# Biaxial strain in the (001) plane as a control on the volume per atom of ZnIn2Te4 (I-4)

At which biaxial strain in the (001) plane would the volume per atom of ZnIn2Te4 (I-4) come to 31.120 Å³, within 0.030 Å³? We answered this with LDA runs in GPAW. Runs were possible only at -1, -0.5, 0, +0.5 and +1 %.

The first run, at +1 %, gave 31.554 Å³. +0.5 % came next and gave 31.407 Å³. It was chosen because the value had been too high and stretching a crystal usually gives it more volume. A linear estimate from the last two runs put the target near −0.48 %, so we ran at −0.5 %, the closest setting available. It gave 31.109 Å³. This was within the tolerance, and the search ended after three runs.

The runs described above are summarised below in chronological order.

| strain (%) | volume per atom (Å³) |
|---|---|
| 1 | 31.554 |
| 0.5 | 31.407 |
| −0.5 | 31.109 |